Problem: which of 13 crystals that contain indium has a minimum optical phonon frequency of 70.1 cm⁻¹, within 4.0 cm⁻¹? The minimum optical phonon frequency is calculated for one candidate at a time with PET-OMat-S in UPET 0.3.1.

From earlier calculations we already have the bulk modulus for every candidate:

```
candidate,structure,bulk modulus (GPa)
MnCrInCu,P4mm,86.43
Al2GaIn3N6,P31m,143.64
Ga2InAs2P,I-4m2,59.55
NaGdInHg,P4/nmm,37.99
ScInN2,I-42d,125.49
La3In4Cl,I4/mcm,49.81
InCd2CuS4,I-42m,58.23
YZnIn,Imma,60.30
Ga2InBSb4,Pmm2,49.55
In2CS,R3m,62.21
AlGa2In2As5,R3m,54.82
Sc2Ga2InN5,R3m,188.25
InNiAuSn,P3m1,85.64
```

Among crystals that contain indium, earlier results show that the minimum optical phonon frequency is mostly higher where the bulk modulus is higher. This rule guides the search. For AlGa2In2As5, the first candidate, the result is 33.3 cm⁻¹. Too low, then. Next is MnCrInCu, whose bulk modulus of 86.43 GPa is higher, and it yields 109.9 cm⁻¹. A straight line through the last two results puts the target at a bulk modulus of about 70.01 GPa. Of the remaining candidates, In2CS (62.21 GPa) comes nearest and gives 67.0 cm⁻¹. Since this crystal meets the target, the search is complete after three runs.